We want the electron affinity of InSb (wurtzite) to be 3.71 eV, within 0.03 eV. The question is which thickness of a film with (10-10) faces gives this. Calculations with PBE in GPAW answer it. Calculations are available only at 4.1, 8.1, 12.2 and 16.2 Å.

The first run is at 12.2 Å. It gives 3.86 eV. This is too high. One run does not show which way to go. So a second run is made at 4.1 Å. It gives 3.53 eV.

The results at 4.1 Å and 12.2 Å lie on either side of the target. We try 8.1 Å, which lies between them. The result is 3.71 eV. At 8.1 Å we get 3.71 eV. This is close enough to 3.71 eV. In total we made three runs.

For reference, the runs are listed below in the order in which they were made.

\begin{tabular}{lr}
\hline
thickness (Å) & electron affinity (eV) \\
\hline
12.2 & 3.86 \\
4.1 & 3.53 \\
8.1 & 3.71 \\
\hline
\end{tabular}